Tuning HfPd2 (I4/mmm) to a wanted minimum optical phonon frequency by varying the biaxial strain in the (001) plane

To find the biaxial strain in the (001) plane that brings the minimum optical phonon frequency of HfPd2 (I4/mmm) to 125 cm⁻¹ (within 1 cm⁻¹), I ran a series of PBE calculations with VASP. The choice is limited to 0, +0.8, +1.6 and +2.4 %, so any answer has to be one of those.

Starting at 0 %, the run gives 128 cm⁻¹. Too high on the first try, and that try was already at one end of the range. So the remaining candidates all lie on one side, and the next run uses +0.8 %, giving 125 cm⁻¹. That is within the tolerance, so the search stops here.